Task: tune the biaxial strain in the (010) plane until Nb2O5 (Pmm2) has a mean nearest-neighbour distance of 1.927 Å, within 0.001 Å. All runs are PBEsol in VASP. The available settings are limited to -1.6, -0.8, 0, +0.8 and +1.6 %, and the answer must be sought among these.

The first run, at 0 %, gives 1.916 Å. +1.6 % is the next setting to try, since the current value is too low and stretching a crystal usually moves its atoms apart. It comes out at 1.927 Å. That is within the tolerance, so the search stops here after two runs.